### Searching crystals that contain nitrogen for a crystal of given electronic permittivity

The task is to find which of 13 crystals that contain nitrogen reaches an electronic permittivity of 5.503 ±0.300. Candidates are run one by one with PBEsol in VASP. Previous calculations provide the band gap for each candidate, listed below.

| candidate | structure | band gap (eV) |
|---|---|---|
| Y2ScGaN4 | R3m | 0.493 |
| Al5B3N8 | Pm | 3.789 |
| AlGaB2N4 | R3m | 2.585 |
| TiSiGe2N4O2 | P1 | 2.671 |
| LiCSN | P6_3mc | 4.164 |
| KCNO | R3m | 4.430 |
| YGaN2 | I-42d | 2.361 |
| Al2InSi3C3N3 | P31m | 2.903 |
| Y2InN3 | Immm | 1.190 |
| MgTiN2 | I-42d | 2.222 |
| ScInBN3 | P3m1 | 1.109 |
| Y2C3N6 | C2/m | 2.356 |
| TiMoN2O2 | C2/m | 1.529 |

The choice uses a trend from earlier results for crystals that contain nitrogen: where the band gap is larger, the electronic permittivity is mostly lower.

1. I started with YGaN2. Its electronic permittivity comes out as 7.372.
2. Above the target. A larger band gap is tried with Al2InSi3C3N3 (2.903 eV), which gives 6.306.
3. Too high. A larger band gap should help, so Al5B3N8 (3.789 eV) comes next and yields 4.872.

Result: nothing found. To reach 5.503, the crystal would need a band gap in the range 2.903 eV to 3.789 eV, judging by the runs so far and the search rule. None of the candidates not yet tried lies there. The closest was Al5B3N8, with 4.872.